At what biaxial strain in the (110) plane does the band gap of Al2CdS4 (I-4) come to 4.52 eV, to within 0.01 eV? I looked for it with PBE0@PBE, run in GPAW. The crystal structures had been relaxed beforehand with r2SCAN, a different method from the one used here. The settings available to me are -1.2, 0, +1.2 and +2.4 %, and nothing in between.

Starting at −1.2 %, I got 4.62 eV. Since the first run already used a setting at the end of the range, there was nowhere to go but back. Its value had been too high. I moved to 0 %. That run gives 4.61 eV.

The change went the right way but fell short. Going on to +1.2 % gives 4.52 eV. That is within the tolerance, so the search stops here.